In this exercise, the biaxial strain in its plane is varied until the band gap of Hf3Se5S (single layer) lies within 0.010 eV of 1.098 eV. The band gap is calculated with PBE in CP2K. For this exercise, the available settings are limited to 0, +0.8, +1.6 and +2.4 %.

A first calculation at 0 % yields 0.831 eV. Since the starting setting was an extreme one and its result came out too low, the search can only move in one direction. Trying +0.8 % gives 0.925 eV. A straight line through the last two runs reaches the target at about +2.27 %. The nearest available setting is +2.4 %, which gives 1.096 eV. Since this is within the tolerance, no further runs are needed. In total the search took three runs.